For Sb2Te3 (single layer), we searched for the biaxial strain in its plane yielding a mean nearest-neighbour distance of 2.997 Å within 0.003 Å, with each run calculated at the PBEsol level in VASP. Runs can be carried out only at -3, -1.5, 0, +1.5 and +3 %, with no intermediate settings.

Starting at 0 %, we obtain 3.013 Å. With the current value too high, the choice of the next setting follows from the fact that stretching a crystal usually moves its atoms apart. Accordingly, −1.5 % is calculated next and yields 2.999 Å. This value is within the tolerance, so the search ends after two runs.